Finding the pressure at which Cu3AsSe4 (I-42m) has the wanted lattice parameter c

Using LDA in Quantum ESPRESSO 7.5, we search for the pressure that brings the lattice parameter c of Cu3AsSe4 (I-42m) to 10.70 Å, accepting any result within 0.01 Å. The setup allows runs at 0, 1.5, 3 and 6 GPa only, and nothing in between.

The search begins at 0 GPa, with a result of 10.84 Å.

Our current value was too high. Physics helps here: pressure usually shortens the lattice parameters. That fixes the side of the next setting, 3 GPa, and the run there gave 10.70 Å. This lies close enough to the target value of 10.70 Å, so no further runs are needed.